The mean nearest-neighbour distance of Ga2CuAgSe4 (I-4) as a function of pressure

This section locates, by PBEsol calculations in GPAW 26.7.0, the pressure for which the mean nearest-neighbour distance of Ga2CuAgSe4 (I-4) equals 2.42 Å within 0.01 Å. Calculations are available only at 0, 1.5, 3 and 6 GPa.

A first run at 0 GPa returns 2.44 Å. The value so far is too high. Since pressure usually brings the atoms closer together, the next run used 3 GPa, which gave 2.40 Å. Drawing a straight line through the last two results gives about 1.5 GPa for the target. At 1.5 GPa, the nearest setting available, the result is 2.42 Å. The result meets the target of 2.42 Å within the tolerance, ending the search after three runs.